Which of the crystals that contain gallium has the target minimum direct gap?

Which of 12 crystals that contain gallium has a minimum direct gap of 1.7 eV, within 0.1 eV? We calculate the minimum direct gap one candidate at a time with PBE0@PBE in GPAW. The crystal structures used here had been relaxed beforehand with PBEsol.

The table below lists the mean atomic mass of each candidate, which is already known.

```json
[
  {"candidate": "Al2Ga3Sb3P2", "structure": "Cm", "mean atomic mass (u)": 69.04},
  {"candidate": "AlGaB2N4", "structure": "P-42m", "mean atomic mass (u)": 21.79},
  {"candidate": "K2NaGaAs2", "structure": "Ibam", "mean atomic mass (u)": 53.46},
  {"candidate": "Ga3InO6", "structure": "R3", "mean atomic mass (u)": 42.00},
  {"candidate": "GaInS3", "structure": "R3c", "mean atomic mass (u)": 56.14},
  {"candidate": "Al3Ga2InSb6", "structure": "Cm", "mean atomic mass (u)": 88.81},
  {"candidate": "BaAlGaH2O3", "structure": "P-62c", "mean atomic mass (u)": 35.51},
  {"candidate": "GaBPN", "structure": "P3m1", "mean atomic mass (u)": 31.38},
  {"candidate": "LiGaS2", "structure": "Pna2_1", "mean atomic mass (u)": 35.20},
  {"candidate": "GaInO3", "structure": "R32", "mean atomic mass (u)": 46.51},
  {"candidate": "Ga3InAs3P", "structure": "Pm", "mean atomic mass (u)": 72.47},
  {"candidate": "Ga2TeS2", "structure": "I4_1md", "mean atomic mass (u)": 66.23}
]
```

Among crystals that contain gallium, a higher mean atomic mass has mostly gone with a smaller minimum direct gap in earlier results. We use that to guide the choice.

The search begins with GaBPN. Its minimum direct gap is 2.0 eV. Being too high, this points towards a higher mean atomic mass. The candidate BaAlGaH2O3, with a mean atomic mass of 35.51 u, gives 4.9 eV. This time the rule of thumb did not hold: BaAlGaH2O3 took us further from the target. So the mean atomic mass is not all that matters here. The search goes on. Being too high, this points towards a higher mean atomic mass. The candidate Ga3InAs3P, with a mean atomic mass of 72.47 u, gives 1.6 eV. This crystal meets the requirement, which finishes the search after three runs.